For SnO2 (rutile), the strain along [110] under uniaxial stress is varied until the calculated minimum direct gap equals 1.046 eV within 0.006 eV. All runs use AM05 in Elk. The calculations were performed on structures that had been relaxed beforehand with HSE06. Calculations are available only at the following settings: -0.8, 0, +0.8 and +1.6 %.

The starting point is 0 %. The result there is 1.124 eV. The value is too high, and one run alone does not indicate the direction of change. A second run at -0.8 % gives 1.166 eV. Using a linear estimate from the last two runs, the target lies at about +1.49 %. The nearest available setting, +1.6 %, gives 1.043 eV. This meets the tolerance, and the search is complete after three runs.